### The share of Te replaced by Se at which AlAgTe2 (I-42d) attains a given lattice parameter c

Calculations with r2SCAN in the unnamed code serve to find the share of Te replaced by Se at which the lattice parameter c of AlAgTe2 (I-42d) equals 11.2070 Å within 0.0600 Å. Runs could be performed at 0, 50, 75 and 100 % and at no other settings.

The search starts at 50 %, which gives 11.4491 Å.

The value exceeds the target, and the way to go is not yet known. A run at 100 % gives 10.9305 Å.

A straight line through the last two runs reaches the target at about 73 %. The nearest available setting, 75 %, gives 11.2019 Å.

This falls within the tolerance, which concludes the search.